Here the question is which of 10 crystals of space group P-1 gives a minimum direct gap of 3.0 eV. A deviation of 0.1 eV is allowed. The minimum direct gap is calculated candidate by candidate, using r2SCAN+D4 in the unnamed plane-wave code. The mean atomic mass is already available for all candidates. The table gives it.

```
candidate     mean atomic mass (u)
HgH4C3I2N                    46.22
H6C14SN2OF2                  11.09
HgH4C3Br2N                   37.68
H3Se2C4NO                    21.73
HC4BrN                       20.42
H3C4S2NO                     13.20
HgH4C3NCl2                   29.60
As2H2C9S2Cl2                 23.23
H5C9SClO                     11.57
HgH4C3NF2                    26.61
```

Earlier results cover crystals of space group P-1. In them, the minimum direct gap is mostly larger where the mean atomic mass is higher. This helps decide which candidate to try. The first candidate is H5C9SClO. Its minimum direct gap comes out at 1.4 eV. The value falls short. So the search moves to a higher mean atomic mass. Next is HgH4C3NCl2, with 29.60 u. It yields 3.1 eV. That is close enough to 3.0 eV. So this crystal is the answer. It took two runs.